Finding the right pressure for the lattice parameter a of Li4ZnCd3As4 (P-43m)

Which pressure puts the lattice parameter a of Li4ZnCd3As4 (P-43m) at 6.1510 Å, allowing 0.0090 Å either way? Runs with WC in GPAW provide the answer. The calculations could be run only at 0, 2, 4 and 6 GPa.

The search begins at 2 GPa, which gives 6.0857 Å. So far the value is too low. Physics tells us that pressure usually shortens the lattice parameters. That points the search toward 0 GPa. The run there gives 6.1550 Å. The value falls within the tolerance. With two runs, the search is complete.